At which pressure does the change in volume per atom of Ca2CuSbO4 (P4/mmm) reach −5.26 %, within 0.50 %? Calculations with MACE-MPA-0 in MACE answer this. We can compute the crystal only at 5, 10, 15 and 20 GPa.

We start at 10 GPa and obtain −10.05 %.

We are below the target but cannot yet tell which way to move, so the next run uses 5 GPa and returns −5.42 %. That meets the target of −5.26 % within the tolerance, so no further runs are needed.